Among 13 crystals that contain carbon, we look for one with a mean nearest-neighbour distance of 2.14 Å, within 0.02 Å, calculating the mean nearest-neighbour distance with PET-OMat-S in UPET for one candidate at a time. Below, the candidates are listed together with their known mean atomic mass.

| candidate | mean atomic mass (u) |
|---|---|
| TaNbC (P-3m1) | 95 |
| Ti3Ta5C4 (P3m1) | 91 |
| HfMoSi2C4 (P3m1) | 47 |
| Zr2Nb3C2N3 (R3m) | 53 |
| Hf5VC4 (P-3m1) | 99 |
| Si4PbC5 (R3m) | 38 |
| Si8GeSnC2 (Cm) | 37 |
| TaNb2Cr3C6 (P-6) | 50 |
| Si2SnC3 (Cm) | 35 |
| Na2Cd2TeC (Pmm2) | 68 |
| Ti2CdC (P6_3/mmc) | 55 |
| NbV4C5 (I4/mmm) | 36 |
| TiTaC2 (Fd-3m) | 63 |

In earlier results for crystals that contain carbon, candidates with a higher mean atomic mass mostly also had a larger mean nearest-neighbour distance, so we let the mean atomic mass steer the search.

For Si2SnC3, the first candidate, we obtain 1.94 Å. The value lies below the target, so we move to TiTaC2, whose higher mean atomic mass of 63 u should help. It gives 2.20 Å. Following a straight line through the previous two results, the target lies at a mean atomic mass of about 57 u. We therefore take Ti2CdC, whose mean atomic mass of 55 u is closest among the rest, and obtain 2.36 Å. The result for Ti2CdC moved away from the target, against the rule of thumb, so the mean atomic mass is not all that matters here. We continue the search. To bring the result down, we pick a crystal with a lower mean atomic mass, namely Si8GeSnC2 (37 u), and obtain 2.14 Å. The result falls within the tolerance, so this is the crystal the search was after.